A crystal with a band gap of 1.3 eV (tolerance 0.1 eV) is sought among 9 crystals that contain nitrogen. Each candidate is calculated in turn, using r2SCAN+rVV10 in VASP. Relaxation of the structures had been done with PBEsol in advance.

The candidates are listed with their known mean atomic masses:

| candidate | structure | mean atomic mass (u) |
|---|---|---|
| Si2GeN4 | Pm | 26.40 |
| Hf4Nb2C3N3 | Pm | 81.49 |
| Cs2Rb2NCl | Pm | 81.04 |
| Ti2NiCN2 | P3m1 | 32.41 |
| Ga3InN4 | Pmn2_1 | 47.50 |
| Cs2Rb2IN | Pm | 96.28 |
| Sc4AlGa2InN8 | Cm | 35.82 |
| Hf3Si3N8 | R3 | 52.27 |
| Ge3N4 | P6_3/m | 39.13 |

Previous results show that, for crystals that contain nitrogen, the mean atomic masses and band gaps mostly move in opposite directions: a higher mean atomic mass goes with a smaller band gap. The choice was made accordingly.

1. Ge3N4 is calculated first: 2.7 eV.
2. Since the result is too high, Ga3InN4 follows, its mean atomic mass being higher at 47.50 u. It gives 1.4 eV.

This crystal is the one sought, and the search ends here.